For B2SbAs (R3m), the strain along [0001] under uniaxial stress is sought at which the minimum direct gap comes to 1.410 eV, with a tolerance of 0.010 eV. Each run is a PBE+D3 calculation in GPAW. The crystal structures used in these calculations had previously been relaxed with PBEsol. Calculations are available only at -3, -1.5, 0, +1.5 and +3 %.

A first calculation at +3 % yields 1.553 eV. A value that is too high at the extreme setting of the range leaves only one direction open. The search continued with 0 % and obtained 1.454 eV. A straight line through the previous two results crosses the target at about -1.3 %. Taking the nearest available setting, -1.5 %, yields 1.383 eV. The search ends without a suitable setting. The target 1.410 eV lies between the results for the neighbouring settings -1.5 % and 0 %, but neither falls within the tolerance. The closest is -1.5 %, with 1.383 eV, and a straight line between the two results reaches the target at about -0.9 %.